### Searching among films with (10-11) faces for a crystal with a given surface energy

Problem: which of 12 films with (10-11) faces has a surface energy of 0.65 J/m², within 0.06 J/m²? I calculate the surface energy with EAM in LAMMPS 22 Jul 2025, one candidate at a time.

From earlier calculations, the candidates have the following mean nearest-neighbour distances.

```
candidate      crystal structure    film  mean nearest-neighbour distance (Å)
Pd4Mo(10-11)                R-3m   7.1 Å                                 2.66
AgAu4(10-11)                R-3m   9.9 Å                                 2.77
Fe3Ni2(10-11)               R-3m   9.9 Å                                 2.41
AlAg(10-11)                 R-3m   7.7 Å                                 2.79
Ag(10-11)                   R-3m  12.3 Å                                 2.87
NiCu4(10-11)                R-3m   4.3 Å                                 2.45
AlAu4(10-11)                R-3m   7.7 Å                                 2.75
Cu4Au(10-11)                R-3m   4.6 Å                                 2.49
Al(10-11)               P6_3/mmc   7.8 Å                                 2.79
Cu3Pt2(10-11)               R-3m   6.9 Å                                 2.52
Ru(10-11)                    hcp   4.1 Å                                 2.63
Al4Ag(10-11)                R-3m   7.5 Å                                 2.76
```

In earlier results for films with (10-11) faces, the surface energy is mostly lower when the mean nearest-neighbour distance is larger. This tells me which candidate to try.

I start with Al4Ag(10-11), whose surface energy comes out as 1.06 J/m². Too high. I move to a larger mean nearest-neighbour distance and choose Ag(10-11) (2.87 Å), which gives 0.65 J/m². Answer: Ag(10-11). Its value of 0.65 J/m² meets the target after two runs.